# Searching among crystals that contain germanium for a crystal with a prescribed mean nearest-neighbour distance

The task is to identify, among 16 crystals that contain germanium, a crystal whose mean nearest-neighbour distance equals 2.40 Å within 0.05 Å. Calculations are performed with PBEsol+D3 in GPAW for one candidate at a time.

The candidates are listed below together with their mean atomic mass, which is known beforehand.

| candidate | mean atomic mass (u) |
|---|---|
| Si2GeC (Pmm2) | 35.20 |
| GeC3 (P-4m2) | 27.17 |
| ZnGeAs2 (I-42d) | 71.96 |
| GeC (zinc blende) | 42.32 |
| GeSeS (P3m1) | 61.22 |
| Ba3GeO (Pm-3m) | 100.12 |
| CdGeP2 (I-42d) | 61.75 |
| Si3Ge2SnC2 (P3m1) | 46.53 |
| SiGe5Sn2 (P3m1) | 78.58 |
| SiGe6Pb (Amm2) | 83.88 |
| Ca3GeO (Pm-3m) | 41.77 |
| CsGeBr3 (cubic perovskite) | 89.05 |
| ZnGeN2 (R-3m) | 41.51 |
| CaLi2GeO4 (I-42m) | 23.82 |
| Si3GeC2 (I-4m2) | 30.15 |
| SiGeC6 (P-4m2) | 21.60 |

Earlier results for crystals that contain germanium show that those with a higher mean atomic mass mostly also have a larger mean nearest-neighbour distance, and this guides the choice of the next candidate. For Si3Ge2SnC2, with which the search opens, the result is 2.07 Å. Since the result lies below the target, we turn to a crystal with a higher mean atomic mass, namely CdGeP2 at 61.75 u. It gives 2.37 Å. Since the value falls inside the tolerance, the search ends here with this crystal as the one sought.